The target is a density of 5.758 g/cm³ for Ti2AlMoC2 (P6_3mc), to within 0.010 g/cm³. Runs with PET-OMAD-S in UPET at different values of the pressure are used to locate it. The available settings for this search are 0, 2.5, 5 and 7.5 GPa, so the answer has to be taken from these alone.

The initial setting is 0 GPa, and it gives 5.534 g/cm³. With the value too low, the choice of the next setting follows from the fact that pressure raises the density. Accordingly, 2.5 GPa is tried next, and it yields 5.613 g/cm³.

From a straight line through the latest two values, the target falls at roughly 7.1 GPa. Running the nearest setting, 7.5 GPa, gives 5.759 g/cm³. This is within the tolerance, and the search ends with three runs in total.